### Share of Te replaced by Se as a handle on the formation energy of TiSn3Te4S4 (C2/m)

The goal is to find the share of Te replaced by Se at which the formation energy for TiSn3Te4S4 (C2/m) comes to −0.57 eV/atom, within 0.01 eV/atom. I ran r2SCAN calculations in VASP at several settings. Keep in mind that runs are only possible at 0, 25, 50, 75 and 100 %, so the answer has to be one of those settings.

At 25 %, the first calculation comes out at −0.52 eV/atom.

The value is above the target, but a single run doesn't show the direction. A second run at 50 % gives −0.57 eV/atom.

This one is inside the tolerance, which ends the search.